Aim: a crystal among 10 crystals of space group R3 with a band gap of 3.486 eV, within 0.100 eV. Method: PBEsol in GPAW, one candidate at a time. For the structures, I used those obtained earlier by relaxation with r2SCAN. For every candidate I already have the mean atomic mass:

```
candidate	mean atomic mass (u)
TiZn2SnO6	39.3
TiAlBi2O6	58.9
LiTa2AgSe6	95.1
Mg2TiSiO6	22.1
Li2TaNbO6	38.4
TiNi8Si6Ge	47.4
LiTa2AgO6	57.3
AlFeBi2O6	59.7
Co4Se7S	68.4
LiTa2AgS6	66.9
```

In earlier results for crystals of space group R3, the ones with a higher mean atomic mass have mostly shown a smaller band gap. This guides which candidate I try next.

My first calculation is for Li2TaNbO6. It gives 3.363 eV.

The last value is too low. I continue with Mg2TiSiO6, whose mean atomic mass of 22.1 u is lower, and get 3.447 eV.

With this crystal the target is met, and I end the search after two runs.